A crystal with a chosen maximum zone-centre phonon frequency without LO shift among crystals of space group Imm2

Which of 13 crystals of space group Imm2 has a maximum zone-centre phonon frequency without LO shift of 746.7 cm⁻¹, within 40.0 cm⁻¹? Runs with r2SCAN in VASP test one candidate at a time.

Table: mean nearest-neighbour distance for each candidate, from earlier calculations.

| candidate | mean nearest-neighbour distance (Å) |
|---|---|
| B5SbAs2P2 | 2.05 |
| TaNbAs2 | 2.62 |
| GaIn2SbAs2 | 2.56 |
| B3As2P | 2.00 |
| AlIn2SbAs2 | 2.61 |
| Al2GaB2As5 | 2.29 |
| AlIn2P3 | 2.43 |
| AgNO2 | 1.51 |
| In3AsP2 | 2.57 |
| KNO2 | 1.64 |
| Al3AsPN | 2.18 |
| AlIn2As3 | 2.52 |
| Ga3Sb2P | 2.46 |

Guide for the search: in earlier results for crystals of space group Imm2, the maximum zone-centre phonon frequency without LO shift is mostly lower where the mean nearest-neighbour distance is larger. First candidate: AgNO2. Its maximum zone-centre phonon frequency without LO shift comes out at 1320.8 cm⁻¹. The last result is too high, so the search moves to a larger mean nearest-neighbour distance. B5SbAs2P2 (2.05 Å) gives 754.9 cm⁻¹. The candidate B5SbAs2P2 gives 754.9 cm⁻¹, which meets the target of 746.7 cm⁻¹. The search used two runs.